**Finding the share of Ti replaced by V that gives TiO2 (I4_1/amd) a chosen density of states near the Fermi level**

Our question: at what share of Ti replaced by V does the density of states near the Fermi level of TiO2 (I4_1/amd) reach 0.629 states/eV per atom, within 0.020 states/eV per atom? We answer it with PBEsol calculations in VASP. Our choice is limited to 25, 50, 75 and 100 %. Any other setting is outside what we can compute.

We start at 75 %. The result is 0.553 states/eV per atom.

The value is below the target. With a single point we cannot yet see the direction. We try 100 %. The result is 0.639 states/eV per atom.

The result lies within the tolerance. The search is over after two runs.

Between the runs, interpolation places exactly 0.629 states/eV per atom near 97.1 %.